Using r2SCAN in Quantum ESPRESSO, we calculate the band gap of BaClF (P4/nmm) at several settings of the biaxial strain in the (001) plane, looking for the one that gives 6.02 eV within 0.01 eV. The structures used here were relaxed beforehand with PBEsol, another method. Runs are available at 0, +0.75, +1.5 and +2.25 % and at no other settings.

The first run, at +0.75 %, gives 5.99 eV. We are below the target, so we need a second point to see the trend. At +1.5 % we get 6.02 eV. We are now close enough to the target of 6.02 eV, and the search is complete after two runs.